This search looks for the pressure that gives Si5Ge4Sn (R3m) a volume per atom of 21.87 Å³, within 0.05 Å³. All runs use r2SCAN in VASP. Runs can only be done at the following settings: 0, 1, 2 and 4 GPa.

Our first run is at 0 GPa, with a result of 22.43 Å³.

Given that pressure lowers the volume per atom, and with the last value too high, the search moves on to 2 GPa. That run gives 21.89 Å³.

That lands within the tolerance, so we are done after two runs.